### Selection among crystals that contain niobium by formation energy

Which of 9 crystals that contain niobium has a formation energy of -2.702 eV/atom, within 0.100 eV/atom? Candidates were calculated one after another with PBEsol in VASP.

The mean atomic mass of each candidate is already known and listed below.

```
candidate,structure,mean atomic mass (u)
Ta3NbMo4,P4/mmm,127
LiNbO3,Pnma,30
HfNb3O8,I-42m,49
Nb2Co2CuAg,Pmma,79
Zr2Ta3NbN6,P-6m2,75
NbIr,P4/mmm,143
NbMo,CsCl type,94
Ta3Nb3Fe7,R3m,93
NbFe6Si6,P6/mmm,46
```

Among crystals that contain niobium, a higher mean atomic mass has mostly gone with a higher formation energy in earlier results. The search was guided by this relation.

Starting with Nb2Co2CuAg, we obtain a formation energy of 0.190 eV/atom.

Being too high, the value calls for a lower mean atomic mass. For LiNbO3, with 30 u, the result is -2.650 eV/atom.

The search among crystals stopped here, with the sought crystal identified after two runs.